### Identifying a crystal with a specified effective electron mass among crystals of four elements

The effective electron mass of 13 crystals of four elements is calculated one candidate after another with rVV10 in Quantum ESPRESSO 7.5, until one is within 0.06 mₑ of 1.86 mₑ. For each candidate, the band gap is already known from earlier calculations and is shown in the table.

```
candidate           band gap (eV)
MgZn2Sn3O6 (P3m1)            0.72
Sc2Ge2SeS4 (P3m1)            0.99
Pb4TeSeS2 (Pm)               0.35
AlGa4InN6 (Cmm2)             0.65
GeSnBi4Te8 (C2/m)            0.40
WMoTe2Se2 (P-6m2)            0.63
CaMgC2O6 (R-3)               5.00
BaCaTi2O6 (P4/mmm)           1.80
Al4TeSeS2 (P3m1)             0.70
CdPbPF (P4/nmm)              0.63
PbAs2Te2O2 (R-3m)            0.47
Hg3Bi2S2Cl8 (C2/m)           2.73
Sn4TeSeS2 (Pm)               0.52
```

The choice was guided by earlier results for crystals of four elements, in which a larger band gap mostly comes with a larger effective electron mass. Starting with Sc2Ge2SeS4, the calculated effective electron mass is 0.35 mₑ. The value is below the target, and CaMgC2O6, with a larger band gap of 5.00 eV, is tried next. It gives 1.85 mₑ. This is the crystal being searched for, and the search ends after two runs.